We searched for the biaxial strain in its plane that gave TlI (single layer) a band gap of 3.220 eV, within 0.009 eV. The calculations used r2SCAN in GPAW. Runs were possible only at 0, +1.5, +3 and +4.5 %.

The search began at +3 %, which gave 3.279 eV.

The value lay above the target. One run could not tell us which way to move. At +1.5 %, we got 3.226 eV.

The target was 3.220 eV, and this result fell within the tolerance. The search ended.